### Search over biaxial strain in the (0001) plane for a set band gap of HfZn2GeO6 (R3)

The band gap of HfZn2GeO6 (R3) should come to 2.58 eV (tolerance 0.01 eV). The biaxial strain in the (0001) plane is varied, and each setting is calculated with PBEsol in VASP. Calculations are limited to -0.8, 0, +0.8 and +1.6 %.

First run at 0 %: 2.74 eV. Too high so far, and one run does not show which way to go. A second run at +0.8 % gives 2.66 eV.

Straight-line estimate: +1.60 %. The run at +1.6 %, nearest to it, yields 2.58 eV. Close enough to 2.58 eV. Stopped after three runs.

Below are the runs, in the order they were done.

| strain (%) | band gap (eV) |
|---|---|
| 0 | 2.74 |
| 0.8 | 2.66 |
| 1.6 | 2.58 |